The question here is which of 10 crystals of space group Pm has a minimum direct gap of 0.98 eV, within 0.08 eV. The minimum direct gap is calculated one candidate at a time with rev-vdW-DF2 in CP2K. A separate method, PBE, was used to relax the crystal structures before these calculations were made. The following table gives the mean atomic mass of all candidates, which is known beforehand.

```
candidate,mean atomic mass (u)
HfSi5N8,31
ScAl2GaN4,28
ScAl2BN4,21
ScAl2InN4,34
HfGe2N4,54
Al4Ga3BN8,27
SiGe5N8,36
Ga3BSb4N8,51
Ge2SnN4,46
Ge2SiN4,33
```

Among crystals of space group Pm, the minimum direct gap has mostly been found to decrease as the mean atomic mass becomes higher in earlier results, so this helped decide which candidate to try next.

SiGe5N8 is calculated first, with a result of 2.25 eV. The result lies above the target, so Ga3BSb4N8 is tried next, as its mean atomic mass is higher (51 u). It gives 0.70 eV. The last two results give a straight line. The target lies at a mean atomic mass of about 48 u. Of the candidates left, Ge2SnN4 is closest (46 u). It gives 0.93 eV. This is within the tolerance of the target, so this crystal is the one that was looked for.